## Tuning the minimum direct gap of Li2TaSbO6 (R3) by pressure

I want the pressure at which the minimum direct gap of Li2TaSbO6 (R3) reaches 3.43 eV, within 0.01 eV. I calculate it with WC in Quantum ESPRESSO. The geometries come from an earlier PBE relaxation. The available settings are 0, 3, 6, 9 and 12 GPa, and nothing in between.

I start at 6 GPa. It gives 3.50 eV. Too high, direction unknown. I try 3 GPa and get 3.43 eV. This is within tolerance: 3.43 eV at 3 GPa, after two runs.